**Finding the biaxial strain in the (0001) plane that gives In3P2N (P3m1) a set in-plane stress**

VASP 6.6.1 calculations with PBEsol guide the search. The target is an in-plane stress of −1.8 GPa for In3P2N (P3m1), within 0.2 GPa. We vary the biaxial strain in the (0001) plane. We restrict the search to the settings we can compute, which are -1.6, -0.8, +0.8 and +1.6 %.

The search starts at −1.6 %, with a result of −2.3 GPa. Physics points the way here: more stretching needs more tensile stress. With the value too low, we pick −0.8 %. The result is −1.2 GPa. We find no suitable setting. The target of −1.8 GPa falls between the results for the neighbouring settings −1.6 % and −0.8 %. Both lie outside the tolerance. Of the two, −1.6 % comes closest with −2.3 GPa. Interpolating in a straight line, we estimate the target at about −1.24 %.